Finding a crystal with a set elastic constant C11 among crystals of space group R-3m

Candidates: 12 crystals of space group R-3m. Wanted: an elastic constant C11 of 80 GPa, allowing 5 GPa. Each is calculated in turn with PBEsol in VASP. Previously calculated mean nearest-neighbour distance per candidate:

```
candidate  mean nearest-neighbour distance (Å)
Cs2O                                     2.821
K4CdAs2                                  2.977
KCoO2                                    2.103
CsYF4                                    2.336
RbTlO2                                   2.456
Cs2CdS2O6                                1.898
NaYF4                                    2.248
NaYS2                                    2.765
Al2AsP                                   2.548
ScTlSe2                                  2.834
Bi4S3                                    2.869
LiGaS2                                   2.492
```

In earlier results for crystals of space group R-3m, a lower elastic constant C11 was mostly found together with a larger mean nearest-neighbour distance. This steers the choice.

Began with NaYF4 and got 132 GPa.

Going to a larger mean nearest-neighbour distance because the value is too high: LiGaS2, mean nearest-neighbour distance 2.492 Å, result 148 GPa.

LiGaS2 breaks the rule of thumb, moving away from the target. So the mean nearest-neighbour distance does not settle the matter by itself. Carrying on. Result above target. Next candidate ScTlSe2, whose mean nearest-neighbour distance of 2.834 Å is larger. It gives 86 GPa.

A straight line through the last two results puts the target at a mean nearest-neighbour distance of about 2.867 Å. Nearest of those left is Bi4S3, at 2.869 Å, and it gives 81 GPa.

This crystal meets the target of 80 GPa. Search ended after four runs.